For KLi2PS4 (I-42m), the thickness of a film with (100) faces is sought at which the electron affinity equals 3.37 eV within 0.02 eV. The search uses PBE as implemented in GPAW. The available runs are restricted to 6.5, 9.8, 13 and 16.3 Å.

A first calculation at 6.5 Å returns 2.91 eV. The first run was made at one end of the range of settings, and its value came out too low. Only settings on one side of it therefore remain, so 9.8 Å was run next, giving 3.22 eV. Continuing in the same direction, since the last step did not go far enough, a run at 16.3 Å gives 3.42 eV. The target therefore lies between the results at 9.8 Å and 16.3 Å, so the next run is at 13 Å, between the two. It gives 3.36 eV. The result is within tolerance, which concludes the search.